**Search among films with (100) faces for a specified value of the electron affinity**

Among 10 films with (100) faces, the one with an electron affinity of 5.10 eV, within 0.10 eV, is sought. The electron affinity is calculated for one candidate at a time with PBEsol in Quantum ESPRESSO.

The band gap of each candidate, known from earlier calculations, is listed in the following table.

```
candidate	crystal structure	film	band gap (eV)
K5Br2Cl3(100)	Immm	4.5 Å	4.44
KHF2(100)	I4/mcm	11.2 Å	6.90
Al2Ga2AsP2Cl3(100)	–	10 Å, As at the surface	1.30
TiO2(100)	C2/m	11.7 Å	2.81
ZnSn2O3(100)	C2/m	4.4 Å	0.86
Ga2InP3(100)	Imm2	7.9 Å	1.20
TaPO5(100)	–	10 Å, O at the surface	2.51
YTaO4(100)	P2_1	15.3 Å	2.89
Al4InAs2P3(100)	Imm2	6.0 Å	0.20
GeO2(100)	Pbcn	6.5 Å	1.98
```

The choice of the next candidate was guided by earlier results for films with (100) faces, according to which the electron affinity mostly falls as the band gap rises. The calculation for GeO2(100), chosen as the first candidate, gives 6.45 eV. As the value exceeds the target, a candidate with a larger band gap is chosen, namely K5Br2Cl3(100) (4.44 eV), which yields 1.51 eV. Based on a straight line through the last two values, the target lies at a band gap of approximately 2.65 eV. The closest candidate not yet calculated is TaPO5(100), at 2.51 eV, and its result is 5.04 eV. This crystal is thus the one sought, and no further candidates were calculated. In total, three runs were made.